# Finding the biaxial strain in the (111) plane that gives InP (zinc blende) the wanted in-plane stress

The goal is an in-plane stress of 1.75 GPa for InP (zinc blende), within 0.20 GPa. We change the biaxial strain in the (111) plane and calculate the in-plane stress with GFN1-xTB, using tblite. The available settings are -1.5, -0.75, +0.75 and +1.5 %. No other values can be used.

First we calculate at -0.75 %. This gives -0.92 GPa.

The current value is too low. Because more stretching needs more tensile stress, the next setting is +0.75 %. This run gives 0.90 GPa.

We draw a straight line through the last two results. It meets the target at about +1.45 %. We run at +1.5 %, the closest setting we have, and get 1.77 GPa.

This is within the tolerance, so the search ends.